At which pressure does the band gap of SrS (rock salt) reach 2.85 eV, within 0.01 eV? This is answered here by calculations with r2SCAN in VASP 6.6.1. For this question, results exist at 0, 1.5, 3 and 4.5 GPa only.

We begin at 3 GPa, where the calculation gives 2.79 eV. Since the result is too low and a single run gives no direction, the next calculation is at 0 GPa. The result is 2.90 eV.

A linear estimate from the last two results puts the target near 1.4 GPa. We run the closest available setting, 1.5 GPa, and obtain 2.85 eV. That result is close enough to the target of 2.85 eV, and no further runs are needed.

The following table gathers the runs from the text above, kept in the order in which they were done.

| pressure (GPa) | band gap (eV) |
|---|---|
| 3 | 2.79 |
| 0 | 2.90 |
| 1.5 | 2.85 |